At what shear strain between [100] and [001] does the mean nearest-neighbour distance of HgPd (P4/mmm) reach 2.842 Å, to within 0.002 Å? We answer this with calculations using MACE-MPA-0 in MACE. The runs are restricted to 0, +1.5, +3 and +4.5 %, and no other settings can be used.

The first run, at 0 %, gives 2.886 Å. At the extreme setting the value is too high. With no setting further out to try, the search has to continue on the opposite side, and +1.5 % is the next candidate. Its result is 2.871 Å.

A straight line through the last two runs reaches the target at about +4.4 %. The nearest available setting is +4.5 %, which gives 2.841 Å. That is within the tolerance, so the search finishes after three runs.